### Searching crystals that contain nitrogen for a target effective electron mass

Here the aim was an effective electron mass of 0.86 mₑ, within 0.03 mₑ, among 10 crystals that contain nitrogen. Each candidate was calculated in turn at the PBE level in GPAW. Prior to these calculations, all structures were relaxed with PBEsol.

Values of the band gap from earlier calculations are available for all candidates and are collected in the table below.

| candidate | structure | band gap (eV) |
|---|---|---|
| ScGaN2 | R3m | 2.262 |
| LiAgH4N2 | Fdd2 | 2.780 |
| Sc3Ga2InN6 | P2/m | 1.214 |
| GaInB2N4 | P3m1 | 0.595 |
| YSc2Al3N6 | C2/m | 0.727 |
| Li4SiPCN3 | Amm2 | 1.485 |
| ScGaB2N4 | P-42m | 2.321 |
| ScInN2 | R3m | 1.316 |
| Li2GeN2 | I4/mmm | 1.435 |
| Sc2AlGa3N6 | P3m1 | 1.399 |

For crystals that contain nitrogen, earlier results indicate that the effective electron mass is mostly larger where the band gap is larger. This served as a guide in the search.

With YSc2Al3N6 as the first candidate, the effective electron mass is 0.25 mₑ. The result falls short of the target. Moving to a larger band gap, we calculated ScGaN2 (2.262 eV) and obtained 0.22 mₑ. The result for ScGaN2 moved away from the target, contrary to the rule of thumb, so the band gap is evidently not the only factor. The search continues. With the value below the target, we turned to LiAgH4N2, whose band gap is larger at 2.780 eV, giving 0.87 mₑ. At 0.87 mₑ, LiAgH4N2 satisfies the condition.